### Determination of the thickness of a film with (110) faces at which BaS (rock salt) attains a prescribed surface energy

For BaS (rock salt), the thickness of a film with (110) faces is sought at which the surface energy equals 0.77 J/m² within a tolerance of 0.01 J/m². The calculations are done with LDA in VASP. The settings for which runs can be made are limited to 4.4, 8.9, 13.3 and 17.8 Å. Values between or beyond these cannot be calculated.

A first run is made at 17.8 Å. It gives 0.80 J/m².

The first run, at the extreme setting, gave a value that was too high, which leaves only one direction open. The run at 8.9 Å comes next and yields 0.77 J/m².

This is within the tolerance, and the search ends here.